Finding the biaxial strain in its plane that gives ZrSeS (single layer) the minimum direct gap we want

Which biaxial strain in its plane gives ZrSeS (single layer) a minimum direct gap of 1.15 eV, to within 0.01 eV? We find out by calculating with PBEsol+SOC in FLEUR. The structures we start from come out of an earlier relaxation with r2SCAN, not with the method used here. The settings we can actually compute are -1.5, 0, +1.5 and +3 %, and that is the full list.

We start at 0 % and get 1.13 eV. That is too low, and one run doesn't tell us which way to go, so we try +1.5 % next, which gives 1.16 eV. We now hit 1.15 eV within the tolerance, which finishes the search after two runs. An interpolation between the runs gives about +1.00 % for exactly 1.15 eV.